I looked for the thickness of a film with (0001) faces at which the band gap of GeO2 (P3_221) reaches 1.91 eV, within 0.07 eV, by calculating it with PBEsol in GPAW. Only 5.7, 7.6, 9.5 and 11.4 Å can be used as settings.

The first run, at 11.4 Å, gives 3.35 eV. First run: an extreme setting, and the value is too high. There is nothing further out in that direction, so the search moves the other way. 7.6 Å gives 2.67 eV. Since the last step did not go far enough, I moved on to 5.7 Å and obtained 1.91 eV. The value is within the tolerance, so the search was complete after three runs.